Searching crystals that contain tin for a chosen effective hole mass

Which of 13 crystals that contain tin has an effective hole mass of 0.964 mₑ, within 0.080 mₑ? The effective hole mass is calculated with GLLB-SC in GPAW 26.7.0, one candidate at a time. A separate method, HSE06, was used to relax the structures first. Each candidate's band gap is already known from past calculations. The table gathers them in one place.

```
candidate             band gap (eV)
Ca2SiSnP4 (I-4)                2.54
SnO2 (rutile)                  3.27
CaSn2O5 (C2/c)                 4.05
Mg2SiSnAs4 (I-4)               2.17
Li8SnPbO8 (Amm2)               4.13
ZnSnAsP (I2_12_12_1)           0.87
SnPb5Te6 (C2/m)                1.05
SiGe2Sn3N8 (Cm)                1.81
Si3Sn3N8 (Imm2)                3.17
Si2GeSn3N8 (Cm)                2.55
ZnSnP2 (I-42d)                 1.65
SiSnPb2P4 (I-4)                0.49
Ge3Sn3N8 (Imm2)                1.51
```

Earlier results for crystals that contain tin show a pattern. Those with a larger band gap mostly have a larger effective hole mass. That helps steer the search.

First up is ZnSnP2, with a result of 0.190 mₑ. The result is too low. The next pick is Si3Sn3N8, with a larger band gap of 3.17 eV. It returns 0.850 mₑ. A linear estimate from the last two results points to a band gap near 3.43 eV. The closest remaining candidate is SnO2, with 3.27 eV. Its result is 1.818 mₑ. The search ends here without a match. Judging by the results so far and the rule that guided the search, the wanted crystal should have a band gap between 3.17 eV and 3.27 eV. None of the untried candidates falls in that range. The closest result came from Si3Sn3N8, with 0.850 mₑ.